### Tuning the density of C11F7 (C2/m) by pressure

Goal: find the pressure at which the density of C11F7 (C2/m) equals 2.489 g/cm³ to within 0.020 g/cm³. Method: rVV10 calculations in the unnamed code. Only the following settings can be used in a run: 0, 2, 4 and 8 GPa.

We start at 0 GPa. The result is 2.011 g/cm³.

At this point the result is too low. It is known that pressure raises the density. Applying this, the next setting is 4 GPa, and the run gives 2.321 g/cm³.

A straight line through the last two runs reaches the target at about 6.2 GPa. The nearest available setting is 8 GPa, and it gives 2.486 g/cm³.

This result is within the tolerance, and the search ends after three runs.